# Control of volume per atom in Al2S3 (R-3c) by biaxial strain in the (0001) plane

At what biaxial strain in the (0001) plane does the volume per atom of Al2S3 (R-3c) reach 16.6 Å³, within 0.1 Å³? Calculations with PET-MAD-S 1.6 in UPET are used to answer this. The available settings are limited to -3, -1.5, 0, +1.5 and +3 %.

We start at 0 %, which gives 17.3 Å³. It is known that stretching a crystal usually gives it more volume. With the value so far too high, the search moves to -1.5 %, which yields 16.9 Å³. The last two runs, joined by a straight line, point to about -2.6 %. At -3 %, the nearest available setting, the result is 16.6 Å³. This meets the target of 16.6 Å³ within the tolerance, and no further runs are needed.